We look for the biaxial strain in the (010) plane at which Al5InAs4P2 (Pmm2) has an in-plane stress of -3.5 GPa, within 0.3 GPa. The runs use PET-OMat-S in UPET. We can only run the calculations at -2.4, -1.2, +1.2 and +2.4 %.

Starting at -1.2 % yields -1.7 GPa.

The current value is too high, and more stretching needs more tensile stress. We therefore try -2.4 % and get -3.5 GPa. The value is close enough. The search ends after two runs.